Which of 13 crystals that contain fluorine has a density of 2.673 g/cm³, within 0.200 g/cm³? The density is calculated with PBE in GPAW, one candidate at a time. The table below lists the candidates with their mean atomic mass, which is already known.

| candidate | structure | mean atomic mass (u) |
|---|---|---|
| Hg2AsF | P-6m2 | 123.78 |
| NaHF2 | I4/mcm | 15.50 |
| Rb2WCl2F4 | P4/mmm | 55.74 |
| NaYF4 | R-3m | 31.31 |
| Cs4HI2F | Cmmm | 100.68 |
| Cs2Tl2Cl3F3 | R3m | 83.79 |
| MgF2 | fluorite | 20.77 |
| AlInF6 | R-3 | 31.97 |
| Ca3Br4F2 | I4/mmm | 53.09 |
| Sr3HfF10 | Pmmm | 45.10 |
| HfNF | P-1 | 70.50 |
| Zr2Ge2PF | P4mm | 62.95 |
| BaZnAsF | P4/nmm | 74.16 |

We can be guided by a trend seen before in crystals that contain fluorine: those with a higher mean atomic mass mostly have a higher density. Our first choice is Cs2Tl2Cl3F3, which gives 4.789 g/cm³. We are above the target, so we move to Ca3Br4F2, with a lower mean atomic mass of 53.09 u. Its result is 2.535 g/cm³. The result fits the target of 2.673 g/cm³, so this is the crystal we wanted. In all, the search took two runs.